Runs in VASP 6.6.1 with r2SCAN are used to find the pressure at which the mean nearest-neighbour distance of TiMnO3 (R3c) comes to 1.909 Å, to within 0.001 Å. The choice is restricted to 0, 2.5, 5, 7.5 and 10 GPa.

At 0 GPa, the first calculation gives 1.916 Å. The value so far is too high. Since pressure usually brings the atoms closer together, the next setting is 5 GPa, on the side this points to. It gives 1.909 Å. That meets the target of 1.909 Å within the tolerance, so no further runs are needed.